## The longitudinal speed of sound across crystals that contain titanium and the search for a match

We searched 10 crystals that contain titanium for a longitudinal speed of sound of 4.8 km/s (within 0.1 km/s). The longitudinal speed of sound of each candidate was computed in turn with CHGNet 0.3.0 in the chgnet package.

The mean atomic mass of each candidate is already available, as the following table shows.

```
candidate   structure  mean atomic mass (u)
Ti2CoNiO6          R3                    31
TiVO4            Pmmm                    27
TiNiO3            R-3                    31
ZrTi2NbO8        C2/m                    34
TiRu2PbO6          R3                    55
Ti3WPb3O12         R3                    60
Ti2CdNiO6          R3                    36
Ti2NbVO8         Immm                    31
Ti2NbVO8         C2/m                    31
Sc2TiBiO6          R3                    44
```

Among crystals that contain titanium, a higher mean atomic mass has mostly gone together with a lower longitudinal speed of sound in earlier results. This trend guides which candidate we try next. The first candidate is TiVO4, with a longitudinal speed of sound of 7.8 km/s. The value lies above the target, so we move to Sc2TiBiO6, whose higher mean atomic mass of 44 u should help. It gives 5.4 km/s. Since the value is too high, the next candidate should have a higher mean atomic mass. We chose TiRu2PbO6, with 55 u, and found 4.8 km/s. This meets the target of 4.8 km/s within the tolerance, so the search ends with this crystal.